**Matching a wanted minimum direct gap among crystals that contain nitrogen**

Candidate by candidate, MS2 calculations in GPAW test 14 crystals that contain nitrogen for a minimum direct gap within 0.1 eV of 2.0 eV. Earlier calculations already give the volume per atom of each candidate, listed below.

```
candidate	volume per atom (Å³)
BN (NiAs type)	5.3
ScAlN2 (P-4m2)	12.4
Be2GaN2Cl (P-6m2)	10.0
AlBN2 (P-4m2)	8.1
ScInN2 (P-4m2)	15.0
BaHfN2 (P4/nmm)	17.8
GaN (zinc blende)	11.8
GaN (rock salt)	9.5
LuBe2N2Cl (P-6m2)	11.2
ScAl3N4 (P-43m)	11.4
Al4CN2O (I-42m)	10.9
GaBN2 (R3m)	8.8
GaN (wurtzite)	11.8
HfPbN2 (P4/nmm)	15.9
```

Earlier results for crystals that contain nitrogen show that those with a larger volume per atom mostly have a smaller minimum direct gap. This trend guides the choice of candidates.

The search starts with Al4CN2O. Its minimum direct gap is 2.8 eV.

That is too high, so we pick a crystal with a larger volume per atom: ScAlN2, with 12.4 Å³. It gives 3.2 eV.

The result for ScAlN2 moves away from the target, against the rule of thumb, so the volume per atom is not all that counts. The search continues. Since the value lies above the target, we choose ScInN2 for its larger volume per atom, 15.0 Å³. Its result is 1.9 eV.

This is the crystal the search is after, found after three runs.